Picking one of the crystals that contain nitrogen by its band gap

We have 8 crystals that contain nitrogen. We want one with a band gap of 2.857 eV, give or take 0.070 eV. Each candidate is calculated in turn, using RS-DDH in VASP. Keep in mind where the structures come from. They were relaxed earlier with PBEsol. The table below lists the mean atomic mass of each candidate. These values are already known.

| candidate | mean atomic mass (u) |
|---|---|
| Zr2N2O (I4/mmm) | 45 |
| Zn2InPN4 (I-4) | 42 |
| Si2N2O (Cmc2_1) | 20 |
| Zn2AlPN4 (I-4) | 31 |
| Hf2N2O (I4/mmm) | 80 |
| Ti2N2O (Cmc2_1) | 28 |
| ScZn2PN4 (I-4) | 33 |
| Zn2GaPN4 (I-4) | 36 |

Here a rule from crystals that contain nitrogen helps. As the mean atomic mass goes up, the band gap mostly goes down in these crystals. We choose accordingly. First up: ScZn2PN4. We get a band gap of 3.525 eV. Since the value exceeds the target, the next candidate should have a higher mean atomic mass. This is Zr2N2O, at 45 u, which yields 2.867 eV. That is our crystal. In total we made two runs.